The question addressed here is which strain along [001] under uniaxial stress brings the minimum direct gap of GeSn5N8 (F-43m) to 0.49 eV, to within 0.01 eV, and it is answered by a series of SCAN calculations with VASP. Only the settings -3, -1.5, 0, +1.5 and +3 % are admissible in the runs, which means that the search proceeds over these values alone.

We begin at -3 %, where the calculation yields 0.75 eV. The extreme setting used in the first run produced a value that was too high, which leaves only one side of the range open. The run with -1.5 % follows and gives 0.72 eV. The last step went in the right direction but not far enough, so we continue further to +1.5 %, which gives 0.59 eV. The linear estimate from the last two runs places the target at roughly +3.8 %, so the next run is made at +3 %, the nearest setting available. It gives 0.49 eV. With this value inside the tolerance, the search is complete after four runs.